Pressure as a control parameter for the elastic constant C12 of AlRu (CsCl type)

The aim here is to find the pressure at which the elastic constant C12 of AlRu (CsCl type) equals 202.84 GPa to within 2.00 GPa. The calculations use PBEsol as implemented in Quantum ESPRESSO. Calculations are available only at 0, 3, 6 and 12 GPa.

The first run, at 0 GPa, gives 159.77 GPa. A value that is too low at the extreme setting of the range leaves only one direction open. The search continued with 3 GPa and obtained 170.42 GPa. A straight line through the previous two results crosses the target at about 12.1 GPa. Taking the nearest available setting, 12 GPa, yields 201.67 GPa. This lies within the tolerance, and the search ends after three runs.